Among 12 crystals that contain nickel, a crystal with a degree of spin polarisation near the Fermi level of 35.9 % ± 2.0 % is sought. Candidates are calculated one after another using VASP at the RPBE level. These calculations start from structures relaxed with a different method, PBE. The candidates and their previously known mean atomic masses are as follows.

```
candidate,mean atomic mass (u)
Fe7Ni (Im-3m),56.20
MnFeNi4Pd2 (P-4m2),69.80
Ni3Pt (C2/c),92.79
NiPd (WC type),82.56
MnFeCo2Ni4 (P-4m2),57.93
LaNiO3 (R-3c),49.12
HfCoNiSi2 (I-4m2),70.46
MnFeNi4Pt2 (C2/m),91.96
Ni4PdPt (R-3m),89.38
Mn2Fe2Ni5Pt (P4mm),71.01
FeNi4Pt2 (R-3m),97.25
MnNi (CsCl type),56.82
```

Among crystals that contain nickel, a higher mean atomic mass has mostly been found together with a higher degree of spin polarisation near the Fermi level in earlier results, and the search is guided accordingly.

1. The search begins with LaNiO3, giving 28.2 %.
2. As the last result is too low, Fe7Ni, with a higher mean atomic mass (56.20 u), was calculated next and gave 33.3 %.
3. Joining the last two results by a straight line, the target corresponds to a mean atomic mass of approximately 59.81 u. The calculation for MnFeCo2Ni4, the nearest remaining candidate at 57.93 u, gave 35.8 %.

The target of 35.9 % is thereby met within the tolerance, and this crystal is identified as the one sought.